Search over the strain along [11-20] under uniaxial stress for ZnCdTe2 (P3m1), target volume per atom 32.529 Å³, tolerance 0.020 Å³. Method PBE, program VASP 6.6.1. Only the following settings are open for runs: -2.25, -1.5, -0.75 and 0 %.

Initial setting -1.5 %. Result: 32.651 Å³.

So far the value is too high. The next run uses -2.25 %, chosen because stretching a crystal usually gives it more volume. It gives 32.539 Å³.

The run at -2.25 % gives 32.539 Å³, which meets the target. Runs made: two runs.